### Finding the right share of S replaced by Se for a target density in Cr3Ag2TeS6 (P-62m)

Using MACE-MPA-0 in MACE, I looked for the share of S replaced by Se at which the density of Cr3Ag2TeS6 (P-62m) equals 6.505 g/cm³ to within 0.050 g/cm³. I could only run the calculations at 0, 16.7, 66.7 and 83.3 %, so the answer has to come from those settings.

The first calculation, at 66.7 %, comes out at 6.296 g/cm³.
Since the value is too low and one run cannot show the direction, I added a run at 16.7 %. It gives 5.674 g/cm³.
By a straight line through the last two points, the target should lie around 84 %. At 83.3 %, the nearest setting, the result is 6.502 g/cm³.
This is within the tolerance, so the search is over.